**Finding the strain along [0001] under uniaxial stress that gives B2O3 (P3_121) a prescribed minimum direct gap**

For B2O3 (P3_121), the minimum direct gap depends on the strain along [0001] under uniaxial stress. The aim is to find the setting that gives 7.604 eV within a tolerance of 0.005 eV, and r2SCAN calculations in VASP are used for this. Calculations can be carried out at the following settings only: -3, -1.5, 0, +1.5 and +3 %.

The search is begun at +3 %, where 7.545 eV is found. The value from the first run, made at a limiting setting, is too low. The search is thus confined to one side, and 0 % is tried next, giving 7.605 eV. The result agrees with the target within the tolerance, so the search is stopped after two runs. If the results are interpolated, exactly 7.604 eV is expected at about +0.05 %.